# A target density of states near the Fermi level among crystals of space group P4/mmm that contain gold

The aim is to find, among 11 crystals of space group P4/mmm that contain gold, one with a density of states near the Fermi level of 0.28 states/eV per atom to within 0.02 states/eV per atom. Each candidate was calculated in turn with PBEsol in FLEUR MaX-R8.1. Relaxation of the structures had been done with r2SCAN ahead of these runs. Each candidate's mean atomic mass, already known, is given below.

| candidate | mean atomic mass (u) |
|---|---|
| AuPd2Sn | 132.13 |
| AuPdSn4 | 129.71 |
| InAu2Pd | 153.79 |
| Ag6AuPd | 118.83 |
| In4AuPd | 127.11 |
| InCu2Au | 109.72 |
| GaAuRe2 | 159.78 |
| NiAuSn4 | 121.75 |
| ZnAuH2 | 66.09 |
| InNiAu2 | 141.86 |
| InAg2Au | 131.88 |

The choice is guided by earlier results for crystals of space group P4/mmm that contain gold: in these, a higher mean atomic mass usually comes with a higher density of states near the Fermi level.

The search starts with NiAuSn4, giving 0.42 states/eV per atom.

That is too high, so next is a crystal with a lower mean atomic mass: InCu2Au, at 109.72 u. It gives 0.28 states/eV per atom.

This meets the target of 0.28 states/eV per atom, so it is the crystal in question.